Target density among crystals that contain iron

The aim is to find a crystal among 15 crystals that contain iron whose density is 4.14 g/cm³, accurate to 0.20 g/cm³. Candidates are run one at a time with MACE-MPA-0 in MACE.

We already have the mean atomic mass for all the candidates. It is given in the table below.

<table>
<tr><th>candidate</th><th>mean atomic mass (u)</th></tr>
<tr><td>CaTaFePbO6 (F-43m)</td><td>58.0</td></tr>
<tr><td>MnFe3 (Pmma)</td><td>55.6</td></tr>
<tr><td>Fe5CuPt2 (Cmmm)</td><td>91.6</td></tr>
<tr><td>FePd3 (Cu3Au type)</td><td>93.8</td></tr>
<tr><td>Ti2MnAl2FeCu2 (P-4m2)</td><td>48.4</td></tr>
<tr><td>Fe6CoNiB8 (C2)</td><td>33.7</td></tr>
<tr><td>Fe2CoCu (Cmmm)</td><td>58.5</td></tr>
<tr><td>FeNi4CuS8 (F-43m)</td><td>43.6</td></tr>
<tr><td>Li4Fe4BiAs3 (P4mm)</td><td>57.1</td></tr>
<tr><td>NaLiFe2As2 (P4mm)</td><td>48.6</td></tr>
<tr><td>NbFe (CsCl type)</td><td>74.4</td></tr>
<tr><td>TiFe2O5 (Cmcm)</td><td>29.9</td></tr>
<tr><td>Fe3Se4 (C2/m)</td><td>69.1</td></tr>
<tr><td>Cr3Fe3Ge2 (P-6m2)</td><td>58.6</td></tr>
<tr><td>LaFePtGe2 (I-4m2)</td><td>107.0</td></tr>
</table>

The choice is guided by earlier results for crystals that contain iron, in which candidates with a higher mean atomic mass mostly have a higher density.

For Fe2CoCu, the first candidate, the calculated density is 8.32 g/cm³.

Since the value is too high, a crystal with a lower mean atomic mass comes next. That is TiFe2O5, at 29.9 u, and it yields 4.17 g/cm³.

That matches the target of 4.14 g/cm³, and the search stops after two runs.